This part records a search among 13 crystals that contain chromium for a mean nearest-neighbour distance of 2.1378 Å, within 0.0200 Å. Each candidate was calculated on its own with LDA in VASP. The table below gives the known mean atomic mass of every candidate.

```
candidate           mean atomic mass (u)
CrPdSeO (Cm)                       63.35
CrNi4 (I4/m)                       57.35
Rb2Cr2O7 (C2/c)                    35.17
Ta3VCr2C6 (P3)                     64.15
CrNiAs (P-62m)                     61.87
Cr3MoO12 (I4mm)                    27.75
CrAg3ClO4 (P4/nmm)                 52.78
TaCrN (P4/nmm)                     82.32
TaCr5N6 (C2/m)                     43.75
NbCrC (P2/m)                       52.30
TaNbCrC3 (P3m1)                    60.31
Ti2Cr2SiC3 (P3m1)                  32.98
VCrO4 (Cmmm)                       27.82
```

Earlier results show that, among crystals that contain chromium, a higher mean atomic mass mostly goes with a larger mean nearest-neighbour distance. This guided which candidate I tried next.

The search began with Ti2Cr2SiC3, which gave a mean nearest-neighbour distance of 2.0877 Å. To bring the value up, I turned to a crystal with a higher mean atomic mass. That was Rb2Cr2O7, at 35.17 u, which gave 1.8367 Å. The result for Rb2Cr2O7 moved away from the target, against the rule of thumb, so the mean atomic mass is not all that counts here. I carried on with the search regardless. To bring the value up, I turned to a crystal with a higher mean atomic mass. That was TaNbCrC3, at 60.31 u, which gave 2.1274 Å. The value is close enough to 2.1378 Å, so this crystal is the one I wanted, found after three runs.